**Screening crystals of three elements by volume per atom**

There are 13 crystals of three elements to choose from, and the goal is a volume per atom of 17.741 Å³ within 0.700 Å³. Candidates are calculated in turn with PBEsol in GPAW.

The following list gives the mean atomic mass of each candidate, known in advance.

| candidate | mean atomic mass (u) |
|---|---|
| SnPbS4 (I-4) | 76 |
| Ta2CuRu (I4/mmm) | 132 |
| CrNiP (P-62m) | 47 |
| AgSn2As2 (R-3m) | 99 |
| NbV3Rh12 (Im-3m) | 93 |
| Zr3NbN4 (P4/mmm) | 53 |
| ZnGa4Au (Pmn2_1) | 90 |
| ZrMoTe8 (P422) | 121 |
| Co2NiRu (P4/mmm) | 69 |
| TaMnB4 (R3m) | 47 |
| TiAlMo (P3m1) | 57 |
| ScAl3O6 (R3) | 22 |
| SiPbC2 (P3m1) | 65 |

In earlier results for crystals of three elements, the mean atomic mass and the volume per atom mostly rise together. A higher mean atomic mass therefore points to a larger volume per atom, and that guides the choice. First up is Co2NiRu. Its volume per atom comes out at 11.155 Å³. Since the value falls short, a candidate with a higher mean atomic mass comes next. That is AgSn2As2 (99 u), which gives 22.785 Å³. The straight line through the two most recent results crosses the target at a mean atomic mass of about 86 u. ZnGa4Au, at 90 u, is the closest candidate left and gives 17.358 Å³. That result is within the tolerance of the target, so this is the crystal the search was after.